rev-vdW-DF2 calculations in VASP are used to find the biaxial strain in the (100) plane at which Al8Te2Se3S3 (Cm) has a band gap of 0.98 eV, to within 0.01 eV. Runs are limited to -2.25, -1.5, -0.75 and 0 %.

The first run, at 0 %, gives 1.13 eV. The first run used a setting at one end of the available range, and its value came out too high. Only settings on one side remain, so the next run uses -0.75 %. It gives 1.10 eV. Right direction, not far enough. Next at -2.25 %: 0.86 eV. The last two points put the target near -1.50 % on a straight line. Run at -1.5 %, the nearest available, gives 0.98 eV. This is within the tolerance, so the search ends.